# Picking a crystal by its maximum zone-centre phonon frequency without LO shift: a look at crystals that contain vanadium

We are looking for a crystal with a maximum zone-centre phonon frequency without LO shift of 321.95 cm⁻¹, within 20.00 cm⁻¹, among 12 crystals that contain vanadium. The maximum zone-centre phonon frequency without LO shift of each candidate is calculated with PBEsol in the unnamed plane-wave code, one by one.

From previous calculations, the candidates have these values of volume per atom:

| candidate | structure | volume per atom (Å³) |
|---|---|---|
| TiVC | R3m | 11.71 |
| ScVH2 | Pmmm | 10.03 |
| TiV2C2 | R-3m | 10.35 |
| Ta2NbVO10 | Pmm2 | 11.94 |
| V5Au | Cmmm | 13.54 |
| ZrTi2VN4 | P4/mmm | 9.86 |
| V7Ir | I4/mmm | 12.94 |
| Ba2VMnO6 | P4/mmm | 11.83 |
| VWSi2Ge2 | P4/mmm | 13.75 |
| VWN2 | Imm2 | 9.23 |
| TaV2MoGe2 | P4mm | 14.60 |
| VRuGe | P-6m2 | 13.76 |

Earlier results for crystals that contain vanadium offer a useful guide: those with a larger volume per atom mostly have a lower maximum zone-centre phonon frequency without LO shift.

VRuGe goes first, and its maximum zone-centre phonon frequency without LO shift comes out at 297.64 cm⁻¹. That is too low, so the next pick has a smaller volume per atom: V5Au, at 13.54 Å³. It gives 292.51 cm⁻¹. V5Au breaks the rule of thumb. Its result lies further from the target, which shows that the volume per atom alone does not decide the outcome. Since the value falls short, we look for a smaller volume per atom and choose V7Ir, with 12.94 Å³. Its result is 317.51 cm⁻¹. That matches the target of 321.95 cm⁻¹, so this crystal is the one the search was after.